This page records a search for the biaxial strain in the (11-20) plane at which the density of ScNbC2 (R-3m) comes to 5.858 g/cm³, with a tolerance of 0.010 g/cm³. All runs use PBEsol in VASP 6.6.1. The set of possible runs is fixed: -3, -2, -1 and 0 %.

We start at −2 %, which gives 6.025 g/cm³.
The current value is too high. It is known that stretching a crystal usually lowers its density, so −1 % is the sensible next step. The run at −1 % gives 5.938 g/cm³.
Drawing a straight line through the last two results puts the target at roughly −0.1 %. We therefore run at 0 %, the closest setting available, and get 5.852 g/cm³.
This meets the target of 5.858 g/cm³ within the tolerance, so no further runs are needed.